At what biaxial strain in the (001) plane does the volume per atom of InN (rock salt) come to 12.50 Å³, within 0.02 Å³? Calculations with LDA in CP2K 2026.2 answer this. The available settings are limited to -0.75, 0, +0.75 and +1.5 %.

The first calculation is done at 0 %. It comes out at 12.40 Å³. Our current value is too low, and stretching a crystal usually gives it more volume. The search therefore moves to +0.75 %, which gives 12.51 Å³. The result falls within the tolerance, so the search is finished after two runs.